**Crystals that contain tantalum with a specified formation energy**

Which of the 13 crystals that contain tantalum has a formation energy of -1.059 eV/atom, to within 0.090 eV/atom? Calculations with PBEsol in GPAW answer this, taking one candidate at a time. Known mean atomic mass of the candidates:

| candidate | structure | mean atomic mass (u) |
|---|---|---|
| ZrTa7Si8 | Amm2 | 99 |
| Ta2Cd2O7 | Fd-3m | 64 |
| Ta2MoC3 | C2/m | 82 |
| LaScTa2O8 | Cm | 56 |
| TaNbP2 | Fmm2 | 84 |
| TaAs2 | I4/mmm | 110 |
| TiTa2PbSe8 | Cm | 104 |
| Hf2Ta | P3m1 | 179 |
| TaMoSi2Ge2 | Cm | 80 |
| TaNbAsP | Cm | 95 |
| Ta3NbC4 | Pm-3m | 85 |
| TaNbAg2O6 | R3 | 59 |
| Ta2Ge | CdI2 type | 145 |

In earlier results for crystals that contain tantalum, the formation energy mostly rises with the mean atomic mass: a higher mean atomic mass goes with a higher formation energy. The candidates are chosen accordingly. The first candidate is LaScTa2O8, with a formation energy of -3.179 eV/atom. The result falls short of the target. The next candidate has a higher mean atomic mass: Ta2Ge (145 u), giving 0.057 eV/atom. A straight line through the last two results puts the target at a mean atomic mass of about 114 u. Of the crystals left, TaAs2 comes nearest, with 110 u, and gives -0.328 eV/atom. The value is above the target, which calls for a lower mean atomic mass. TaNbP2, at 84 u, gives -1.064 eV/atom. With this result the crystal matches the target of -1.059 eV/atom within the tolerance, and the search stops.